The minimum direct gap of SiO2 (rutile) is to be brought to 7.954 eV, within 0.040 eV, by adjusting the biaxial strain in the (001) plane. Each run is a PBE0@PBE calculation in GPAW 26.7.0. The crystal structures had previously been relaxed with PBEsol. Results can be obtained at -2, -1, 0, +1 and +2 % and at no other setting.

At 0 %, the starting point, the result is 8.302 eV. Since the result is too high and its trend with the setting is not yet known, a further run follows at -1 %, with 8.489 eV. A linear estimate from the last two results places the target near +1.9 %. The closest setting that can be used is +2 %, which yields 7.972 eV. The result meets the target within the tolerance, and the search stops here, after three runs.